Among 8 crystals with the cubic perovskite structure, one with a Debye temperature of 118 K ± 20 K is to be found. SevenNet-0 calculations in SevenNet are made for one candidate at a time.

Values of volume per atom, known for each candidate from previous calculations, are summarised in the following table.

\begin{tabular}{lr}
\hline
candidate & volume per atom (Å³) \\
\hline
TaHgO3 & 13.052 \\
YCuO3 & 10.832 \\
CsMnH3 & 13.633 \\
CsTlBr3 & 40.580 \\
KFeF3 & 14.559 \\
BaInH3 & 16.021 \\
CsNbSe3 & 28.332 \\
BaZrO3 & 15.404 \\
\hline
\end{tabular}

Among crystals with the cubic perovskite structure, a larger volume per atom has mostly been found together with a lower Debye temperature in earlier results. The choice of the next candidate was guided by this.

1. A first calculation for BaZrO3 yields 508 K.
2. Since the value is too high, a larger volume per atom is looked for. CsTlBr3 (40.580 Å³) is chosen and gives 119 K.

This crystal is therefore the one that was sought, and the search ends after two runs.